**Search among crystals that contain tantalum by elastic constant C44**

Among 9 crystals that contain tantalum, a crystal with an elastic constant C44 of 89.63 GPa within 2.00 GPa is sought. The elastic constant C44 is calculated for one candidate at a time, with PET-MAD-S 1.6+D3(BJ) in UPET.

Values of volume per atom from earlier calculations are available for all candidates. They are given below.

| candidate | volume per atom (Å³) |
|---|---|
| TaAs (I4_1md) | 17.02 |
| Rb2TaNbS6 (Fm-3m) | 22.89 |
| TaRuP (half-Heusler) | 16.46 |
| TaRuBi (half-Heusler) | 20.02 |
| Cs2TaNbS6 (Fm-3m) | 23.40 |
| TaN (I4_1md) | 10.62 |
| TaRuAs (half-Heusler) | 17.19 |
| TaAgO3 (Fd-3m) | 13.98 |
| TaP (I4_1md) | 15.41 |

Earlier results for crystals that contain tantalum show that those with a larger volume per atom mostly have a lower elastic constant C44. For crystals that contain tantalum, this is used to guide the choice. A value of 232.62 GPa is calculated for the first candidate, TaN. As the last value lies above the target, TaRuBi, with a larger volume per atom of 20.02 Å³, follows. It yields 44.06 GPa. The last two results, joined by a straight line, point to a volume per atom of about 17.75 Å³. The candidate TaRuAs, with 17.19 Å³, lies closest and gives 81.61 GPa. From a straight line through the two most recent points, a volume per atom of about 16.59 Å³ is expected to meet the target. Among those left, TaRuP (16.46 Å³) is nearest, and its result is 90.32 GPa. This crystal is therefore the one sought, and the search ends after four runs.